Locating a target elastic constant C33 among crystals that contain tantalum

Using r2SCAN in the unnamed plane-wave code, candidates from 12 crystals that contain tantalum are calculated one after another to find an elastic constant C33 of 436 GPa, within 20 GPa.

From earlier calculations, the volumes per atom of the candidates are as follows.

| candidate | volume per atom (Å³) |
|---|---|
| TaMo2 (I4/mmm) | 16.3 |
| Ti3Ta3Al2 (R32) | 16.9 |
| TaNbN2 (P-3m1) | 10.8 |
| Ta3WC2 (P3m1) | 13.4 |
| TaMoN (R3m) | 12.7 |
| Zr2TaC2N (P3m1) | 12.1 |
| Hf2TaC2N (P-3m1) | 11.7 |
| Ta2PtW (P4/mmm) | 16.7 |
| Ta2Nb (CdI2 type) | 18.0 |
| TiTa3Al2C2 (P3m1) | 14.1 |
| TiTaAlRh (P4mm) | 15.8 |
| TaMo2N3 (R32) | 10.3 |

In earlier results for crystals that contain tantalum, the elastic constant C33 is mostly lower where the volume per atom is larger. This is used to choose the next candidate.

First in line is TiTaAlRh, whose elastic constant C33 is 220 GPa. This is too low, so a crystal with a smaller volume per atom is next: TaMoN, with 12.7 Å³. It gives 454 GPa. Its value matches the target of 436 GPa within the tolerance, so the search ends here.